## A screen of crystals of space group P321 by band gap

Among 9 crystals of space group P321, the question is which has a band gap of 5.125 eV, within 0.100 eV. To answer it, candidates are calculated in turn with r2SCAN in GPAW.

Previous calculations provide the formation energy of each candidate. They are listed in the table below.

```
candidate  formation energy (eV/atom)
TiGeO4                         -2.414
TiSiO4                         -3.023
SiCO4                          -1.700
GeSnO4                         -1.522
SnCO4                          -0.788
Si3SnC2                         0.324
ZrSiO4                         -3.114
HfSiO4                         -3.106
HfGeO4                         -2.498
```

For crystals of space group P321, previous results suggest a simple guide: where the formation energy is higher, the band gap is mostly smaller. The candidates are picked with this in mind.

1. For TiSiO4, the first candidate, the calculated band gap is 4.178 eV.
2. The value is too low. A lower formation energy should help, so ZrSiO4 (-3.114 eV/atom) is next. Its result is 5.144 eV.

This is close enough to 5.125 eV, so this crystal is the answer to the search.